Goal: one of 10 crystals of three elements with a minimum direct gap of 0.227 eV, within 0.040 eV. Candidates are calculated singly with revPBE in FLEUR. Before these calculations, I relaxed the crystal structures with rev-vdW-DF2.

Below, each candidate is listed with its mean atomic mass, which I already have.

\begin{tabular}{lrr}
\hline
candidate & structure & mean atomic mass (u) \\
\hline
Hf3Se2S4 & P3m1 & 91 \\
GeBi4Te7 & P-3m1 & 150 \\
ZrHfSe4 & P-3m1 & 98 \\
Pb2TeSe & P4/mmm & 155 \\
CdGe2I6 & P-3m1 & 113 \\
ZrSnSe4 & P-3m1 & 88 \\
CdBi4Te7 & P-3m1 & 153 \\
CrWSe4 & P-6m2 & 92 \\
Sn3Se2S4 & P3m1 & 71 \\
PbBi4Te7 & P-3m1 & 161 \\
\hline
\end{tabular}

For crystals of three elements, earlier results link a higher mean atomic mass to a lower value of minimum direct gap in most cases. I pick candidates with this in mind.

The search begins with Sn3Se2S4. Its minimum direct gap is 1.196 eV.

That is too high, so I take a crystal with a higher mean atomic mass next: CdGe2I6, whose mean atomic mass is 113 u. It gives 2.098 eV.

With CdGe2I6 the result went the wrong way, which shows that the mean atomic mass is not the only factor. I carry on. Since the result is above the target, we pick Pb2TeSe with its higher mean atomic mass of 155 u. That gives 0.214 eV.

That matches the target of 0.227 eV within the tolerance, and I stop after three runs.